Selecting a crystal from crystals of three elements by its density

The density of 12 crystals of three elements is to be calculated with r2SCAN in VASP, one candidate at a time, until one meets 2.662 g/cm³ within 0.200 g/cm³.

The table below gives the known mean atomic mass of each candidate.

| candidate | mean atomic mass (u) |
|---|---|
| Sr3SnTe4 (Pm-3m) | 111.50 |
| Sc3InN4 (Pm-3m) | 38.21 |
| LiInC12 (P6/mmm) | 18.99 |
| HfTiO (P2/c) | 80.79 |
| NaTaP2 (R-3m) | 66.47 |
| In5Au6Bi (R32) | 163.74 |
| ZrHfAl6 (Cmcm) | 53.95 |
| ZrWS4 (Pc) | 67.22 |
| Ga3AlN4 (Amm2) | 36.52 |
| HfSnTe4 (Imma) | 134.60 |
| AlTlF4 (P4/mmm) | 51.23 |
| La3Pd3As4 (I-43d) | 103.57 |

Since earlier results for crystals of three elements show a higher mean atomic mass mostly accompanying a higher density, the search among them relied on this tendency. The first candidate is HfSnTe4, whose density comes out as 6.702 g/cm³. Since the result lies above the target, we turn to a crystal with a lower mean atomic mass, namely NaTaP2 (66.47 u), which yields 5.750 g/cm³. This is too high, so a crystal with a lower mean atomic mass comes next: LiInC12, whose mean atomic mass is 18.99 u. It gives 2.703 g/cm³. This crystal therefore meets the target of 2.662 g/cm³, which completes the search after three runs.